Target: a mean nearest-neighbour distance of 2.6544 Å, within 0.0300 Å. Candidates: 15 crystals that contain indium. Method: PET-OMAD-S+D3(BJ) in UPET 0.3.1, one candidate per run.

For each candidate, the mean atomic mass is known in advance. The table lists it.

| candidate | mean atomic mass (u) |
|---|---|
| AlGaIn2P4 (R3m) | 56.28 |
| In2O3 (R-3c) | 55.53 |
| In5As2P3 (Imm2) | 81.69 |
| GaInBN3 (Cm) | 39.56 |
| Y5InN6 (C2/m) | 53.62 |
| GaInSb2 (Ima2) | 107.02 |
| Al2InN3 (Cmc2_1) | 35.13 |
| In2S3 (R-3) | 65.16 |
| YAl2InN4 (R3m) | 39.21 |
| Ga2InSbAs2 (Imm2) | 87.64 |
| AlInAsP (Pm) | 61.92 |
| Al3InSb3As (R3m) | 79.50 |
| AlInSbAs (Ima2) | 84.62 |
| Al3InSb2As2 (Fmm2) | 73.64 |
| GaInN2 (Pmc2_1) | 53.14 |

The choice of the next candidate follows a trend from earlier results for crystals that contain indium: where the mean atomic mass is higher, the mean nearest-neighbour distance is mostly larger as well.

1. First, In5As2P3 is calculated. Result: 2.5370 Å.
2. This is too low, so the next candidate has a higher mean atomic mass: Ga2InSbAs2, with 87.64 u. It gives 2.5052 Å.
3. The result for Ga2InSbAs2 moved away from the target, against the rule of thumb. The mean atomic mass alone does not decide the outcome. The search continues. Since the value is below the target, the search moves to a higher mean atomic mass. GaInSb2, at 107.02 u, yields 2.6635 Å.

This matches 2.6544 Å within the tolerance. The search ends here.